We want to know at which biaxial strain in the (0001) plane the mean nearest-neighbour distance of W2Mo5N7 (P-6m2) reaches 2.1830 Å, within 0.0010 Å. We answer this with PET-MAD-S 1.6 calculations in UPET. Runs are available at 0, +1, +2 and +3 % and at no other settings.

Starting at 0 %, we get a result of 2.1616 Å. The value obtained so far is too low. Since stretching a crystal usually moves its atoms apart, the next run uses +2 %, which gives 2.1741 Å.

Drawing a straight line through the last two points puts the target near +3.4 %. We run the closest available setting, +3 %, and obtain 2.1824 Å. With this result inside the tolerance, we stop after three runs.